To find the biaxial strain in the (100) plane at which Cd2Hg2Te3S (Pm) has an in-plane stress of -0.525 GPa, within 0.090 GPa, a series of PBEsol calculations was run in Quantum ESPRESSO 7.5. Runs can be performed at -2.4, -1.2, +1.2 and +2.4 %, and at no settings in between.

The search begins at -2.4 %, with a result of -1.021 GPa. At this point the result is too low. It is known that more stretching needs more tensile stress. This points the search toward +1.2 %, where the value is 0.454 GPa. A linear estimate from the last two results places the target near -1.2 %, so the next run is at -1.2 %, the closest available setting. It yields -0.496 GPa. The value is close enough to the target, and the search ends after three runs.